Take 12 crystals that contain aluminium. We're looking for an elastic constant C11 of 360.1 GPa, to within 9.0 GPa. We compute one candidate at a time, with PET-OMat-S in UPET 0.3.1.

Each candidate has a known formation energy from earlier calculations. They are listed below.

```
candidate     structure  formation energy (eV/atom)
Al2Ga3In3Sb8       P3m1                       -0.11
Al5B2N7             R3m                       -1.13
Sc3Al3Ga2Ir       P-62m                       -0.78
Al3Fe4           I4/mmm                       -0.23
Y2Sc4AlN7           R3m                       -1.73
Mn2Al2GaPb         P4mm                        0.02
AlInPt5          P4/mmm                       -0.48
Al4Ni2AgRu       P4/mmm                       -0.47
AlIn2N3           P-3m1                       -0.12
Al2InB2N5           R3m                       -0.59
GaAlN2           P4/mmm                       -0.63
Ti3Al2W3C4        P-3m1                       -0.50
```

In crystals that contain aluminium, earlier results link the two the other way round. A higher formation energy mostly means a lower elastic constant C11. We let that steer the choice.

1. The first run is Sc3Al3Ga2Ir, and it gives 175.7 GPa.
2. The value is too low, so we move to a lower formation energy. We take Y2Sc4AlN7 (-1.73 eV/atom) and get 351.9 GPa.

This crystal fits. The search ends here.